Calculations with HSE06 in the unnamed plane-wave code are used to find the shear strain between [110] and [001] for which V3Ge (Pm-3n) attains a mean nearest-neighbour distance of 2.419 Å, to within 0.001 Å. The settings considered here are restricted to 0, +1.8, +3.6 and +5.4 %.

An initial run is made at 0 % and results in 2.428 Å. The first calculation used the setting at one end of the range and gave a value above the target. The search was accordingly restricted to the remaining side, where +3.6 % yielded 2.419 Å. With this value, the target of 2.419 Å is met within the tolerance, so the search was ended after two runs.